# A search of crystals that contain oxygen for a given volume per atom

Which of the 11 crystals that contain oxygen has a volume per atom of 10.3 Å³? A result within 0.2 Å³ is accepted, and the volume per atom is obtained for each candidate separately from PBEsol calculations in the unnamed plane-wave code.

The following table gives the known mean atomic mass of every candidate.

```
candidate   structure  mean atomic mass (u)
HfTiSn2O6        I4mm                 55.98
LuScGe2O7          C2                 43.38
Mg2SiSnO6          R3                 29.14
Na2LiNi3O6        P-1                 27.08
Ca2ZrTiO6      P4/mmm                 31.52
MgHg7O8          P3m1                 97.28
YbZrWO6          P4mm                 60.46
LaLuAl2O6      P4/nbm                 46.38
Ga2O3          Pna2_1                 37.49
ZnCu3O4          Cmmm                 40.00
InHO2          Pmn2_1                 36.96
```

The selection is guided by earlier results for crystals that contain oxygen, in which a higher mean atomic mass mostly accompanies a larger volume per atom. A first calculation is made for Na2LiNi3O6, giving 9.3 Å³. As the result is too low, InHO2 is taken next, its mean atomic mass of 36.96 u being higher. The calculation gives 9.9 Å³. A straight-line estimate gives a mean atomic mass of approximately 43.55 u for the target. Of the candidates left, LuScGe2O7 lies nearest, at 43.38 u, and a value of 12.9 Å³ is found. Drawing a straight line through the two most recent results places the target near a mean atomic mass of 37.82 u. The candidate closest to this is Ga2O3 (37.49 u), which yields 10.2 Å³. This crystal is therefore the one sought, and the search is ended.